### Finding the biaxial strain in the (0001) plane at which Zn2TeS (R3m) reaches a target strain normal to the plane

Target: a strain normal to the plane of -0.667 % ± 0.090 % for Zn2TeS (R3m). Runs with PBE+D3 in CP2K vary the biaxial strain in the (0001) plane until the target is met. Runs are possible only at -1.6, -0.8, +0.8 and +1.6 %.

The first run, at -0.8 %, gives 0.507 %. The value so far is too high. Since a crystal that is stretched in a plane usually gets thinner across it, the next run uses +1.6 %. It gives -0.875 %. The runs at -0.8 % and +1.6 % enclose the target. Between them lies +0.8 %, which gives -0.442 %. No setting reaches -0.667 % within the tolerance. +0.8 % and +1.6 % are neighbours, and their results bracket the target, but neither lies within the tolerance. The closest is +1.6 %, with -0.875 %. A straight line between the two results reaches -0.667 % at about +1.22 %.